Setting the mean nearest-neighbour distance of Sn3Te2Se (I4/mmm) by adjusting the pressure

The aim is to find the pressure at which the mean nearest-neighbour distance of Sn3Te2Se (I4/mmm) equals 2.975 Å to within 0.003 Å. I use PBEsol calculations carried out with VASP. Only the settings 0, 1, 2, 3 and 4 GPa could be computed, so the answer has to be chosen from among them.

I begin at 0 GPa, where I find 3.028 Å. At this point my result was too high. It is known that pressure usually brings the atoms closer together, so the next setting I chose was 2 GPa, and it yielded 2.991 Å.

A linear estimate from the last two points gives about 2.9 GPa. I therefore run at 3 GPa, the nearest available setting, and get 2.974 Å. The run at 3 GPa gives 2.974 Å and thus meets the target. In total, I needed three runs.